Search over 14 films that contain titanium for an ionisation energy of 6.34 eV within 0.10 eV. Method: r2SCAN in the unnamed code, one candidate per run.

Mean nearest-neighbour distance for each candidate, from earlier calculations:

| candidate | crystal structure | film | mean nearest-neighbour distance (Å) |
|---|---|---|---|
| MgTiO3(11-20) | R3c | 5.1 Å | 1.8526 |
| TiGeO4(010) | Cmmm | 16.1 Å | 1.8752 |
| Ti2GeSnO8(001) | Immm | 9.8 Å | 1.8858 |
| K2TiF6(10-10) | P-3m1 | 9.9 Å | 2.0581 |
| Ti3Pb2O8(110) | C2/m | 10.6 Å | 1.9381 |
| ThTi2O6(010) | C2/m | 5.7 Å | 1.8906 |
| SrCaTi2O6(100) | I-42m | 5.4 Å | 1.9480 |
| Sr2ZrTiO6(100) | I4/m | 11.4 Å | 2.0480 |
| TiPtGe(110) | half-Heusler | 4.2 Å | 2.4556 |
| TiWO5(100) | Pmn2_1 | 9.4 Å | 1.7771 |
| TiO2(010) | Pbca | 9.3 Å | 1.8455 |
| TiAlBi2O6(11-20) | R-3 | 11.1 Å | 1.9196 |
| TiNiO3(10-11) | R-3 | 8.4 Å | 1.8558 |
| TiNiGe(110) | half-Heusler | 7.9 Å | 2.3626 |

In earlier results for films that contain titanium, mean nearest-neighbour distances and ionisation energies mostly move in opposite directions, a larger mean nearest-neighbour distance going with a lower ionisation energy. This guides the choice.

1. First: MgTiO3(11-20), giving 6.95 eV.
2. Too high, hence SrCaTi2O6(100), with mean nearest-neighbour distance 1.9480 Å, which is larger. It gives 5.80 eV.
3. Linear estimate from the last two results: mean nearest-neighbour distance about 1.9032 Å. Closest remaining: ThTi2O6(010) at 1.8906 Å, result 6.26 eV.

This matches 6.34 eV within the tolerance, so this crystal is the one looked for.